## Screening point defects in crystals that contain aluminium for a target defect formation energy

Using PET-OMat-S in UPET, we calculate the defect formation energy of 9 point defects in crystals that contain aluminium in sequence until one reaches 5.30 eV within 0.30 eV.

The table lists the outward shift of the neighbours for every candidate, taken from previous calculations.

| candidate | crystal structure | defect | mean outward shift of neighbours (Å) |
|---|---|---|---|
| Al6Ni2IrRu3 | P4mm | Al vacancy (next to 6 Al, 2 Ir, 2 Ni and 4 Ru), cell of 23 atoms | -0.022 |
| ScAl2P3 | P-6m2 | Al vacancy, cell of 23 atoms | -0.032 |
| Y3Al2GaIn2N8 | Cm | Y-on-In antisite (site 2 of 2), cell of 32 atoms | 0.041 |
| Al3SbP2 | Cc | Sb-on-Al antisite (site 1 of 3), cell of 36 atoms | 0.240 |
| Al3CuIrMo3 | P3m1 | Cu-on-Al antisite (next to 3 Al, 3 Cu, 1 Ir and 4 Mo), cell of 32 atoms | -0.029 |
| LiAl | Fd-3m | Al vacancy, cell of 31 atoms | -0.215 |
| AlIn2P3 | P-3m1 | In vacancy, cell of 23 atoms | 0.047 |
| Sc2AlIn2N5 | Imm2 | Sc vacancy (site 2 of 2), cell of 29 atoms | 0.138 |
| Al3Ga2InN6 | Cm | Al vacancy (site 2 of 3), cell of 23 atoms | 0.211 |

For point defects in crystals that contain aluminium, a higher defect formation energy has mostly been found together with a larger outward shift of the neighbours, and the selection relies on this. The search begins with the Sc vacancy in Sc2AlIn2N5. Its calculated defect formation energy is 8.38 eV. The result exceeds the target. We turn to the Y-on-In antisite in Y3Al2GaIn2N8, whose outward shift of the neighbours is smaller at 0.041 Å, and obtain -3.97 eV. Too low: the next candidate needs a larger outward shift of the neighbours. The In vacancy in AlIn2P3, at 0.047 Å, yields 1.77 eV. No remaining candidate has an outward shift of the neighbours in the expected range of 0.047 Å to 0.138 Å, a range that follows from the results and the search rule together. The search therefore stops after three runs. The closest result is 8.38 eV, for the Sc vacancy in Sc2AlIn2N5.